Calculations with PET-MAD-S 1.6, performed in UPET 0.3.1, are used to locate the biaxial strain in the (10-10) plane at which Si2GeSn (P3m1) has a mean nearest-neighbour distance of 2.4155 Å, within 0.0030 Å. Within this study, a crystal can be computed at -1.2, 0, +1.2 and +2.4 % only.

Starting at 0 % gives a value of 2.4313 Å. It is well established that stretching a crystal usually moves its atoms apart. As the current result was too high, the setting −1.2 % was the sensible next choice, and it returned 2.4151 Å. That is close enough to the target of 2.4155 Å, so the search stops after two runs.